Biaxial strain in the (001) plane as a control on the basal-plane Drude plasma energy of V (bcc)

For V (bcc), the question is which biaxial strain in the (001) plane yields a basal-plane Drude plasma energy of 8.26 eV within 0.01 eV. Calculations with PBE, carried out in SIESTA 5.4.2, provide the answer. The structures used here had previously been relaxed with PBEsol. Calculations are available only at the following settings: -1, -0.5, +0.5 and +1 %.

The first run, at -0.5 %, gives 8.47 eV.
This is too high, and a single run does not show which way to go, so a second run is made at +0.5 %. It gives 8.34 eV.
The last two runs, joined by a straight line, point to roughly +1.12 %. At +1 %, the closest setting available, the value is 8.26 eV.
With the result now inside the tolerance, the search ends. It required three runs in all.